The aim of this experiment is to find the strain along the line at right angles to a shortest lattice vector under uniaxial stress at which WSeS (single layer) has a minimum direct gap of 1.59 eV, with a tolerance of 0.01 eV. The runs use RPBE in PySCF 2.15.1. Structural relaxation was not part of these runs. It had been done before, with PBEsol. We can perform runs at 0, +1, +2 and +3 %, but at no other settings.

Run 1 is made at 0 %. It gives 1.73 eV. The value obtained at the extreme setting used first is too high. This leaves only the settings on one side to be examined, beginning with +2 %, for which the calculation gives 1.64 eV.

Assuming a straight-line dependence through the last two runs, the target would be met at about +3.1 %. At +3 %, the nearest available setting, the result is 1.59 eV. The result lies close enough to the target of 1.59 eV, and the search stops after three runs.